## Screening of films that contain iridium for a set surface energy

PBE calculations in VASP 6.6.1 are run one candidate at a time to find which of 8 films that contain iridium has a surface energy of 1.99 J/m², within 0.03 J/m². Earlier calculations give the mean nearest-neighbour distance for each candidate, as listed below.

```
candidate     crystal structure    film  mean nearest-neighbour distance (Å)
PdIr(110)                P4/mmm   7.8 Å                               2.6663
Al4CuIr(100)               I422  12.1 Å                               2.5095
Pt4Ir(001)                 I4/m   3.9 Å                               2.6542
IrO2(100)                rutile   9.1 Å                               1.9704
ZrIr3(111)           Cu3Au type   4.6 Å                               2.6879
Co2NiIr(110)               Pmmm   4.2 Å                               2.4650
IrMoO5(010)                Amm2   9.9 Å                               1.8834
TiIrSi2(010)             Pmc2_1   4.7 Å                               2.4424
```

The choice is guided by earlier results for films that contain iridium: those with a larger mean nearest-neighbour distance mostly have a higher surface energy. The first candidate is TiIrSi2(010), with a surface energy of 1.45 J/m². ZrIr3(111) follows, as its mean nearest-neighbour distance of 2.6879 Å is larger and the last result was too low. The result is 2.22 J/m². A straight line through the last two results puts the target at a mean nearest-neighbour distance of about 2.6146 Å. Of those left, Pt4Ir(001) comes nearest (2.6542 Å), and it gives 1.97 J/m². This is within the tolerance of the target, so this crystal is the one sought.